The question here is at which share of Ge replaced by C the mean nearest-neighbour distance of Si3Ge (P-4m2) reaches 2.1019 Å, within 0.0100 Å. We answer it with PBEsol calculations in GPAW. The available settings are limited to 0, 25, 50, 75 and 100 %.

We start at 50 % and get 2.1313 Å.

That is too high, and a single run doesn't tell us which way to go, so a second run is made at 25 %. It gives 2.2365 Å.

The change took us further from the target, so the next setting is 75 %, on the opposite side. It yields 2.0789 Å.

No setting reaches the target. The settings 50 % and 75 % are neighbours, and the target of 2.1019 Å lies between their results, but neither result is within the tolerance. The closer one is 75 %, with 2.0789 Å. A straight line between the two results would reach the target at about 64 %.